### Which biaxial strain in the (0001) plane puts the density of Al7Sb3As4 (R3m) where we want it

To find the biaxial strain in the (0001) plane that brings the density of Al7Sb3As4 (R3m) to 3.82 g/cm³ (within 0.01 g/cm³), I ran a series of PBE calculations with Quantum ESPRESSO. For this one, runs can be done at -0.5, 0, +0.5 and +1 % and nowhere in between.

I started at +1 %, which gives 3.79 g/cm³. The value so far is too low. Since stretching a crystal usually lowers its density, the next setting to try is 0 %, and that gives 3.85 g/cm³.

Drawing a straight line through the last two points puts the target near +0.50 %. The closest setting I can use is +0.5 %, and it gives 3.82 g/cm³. That meets the target within the tolerance, and the search ends here.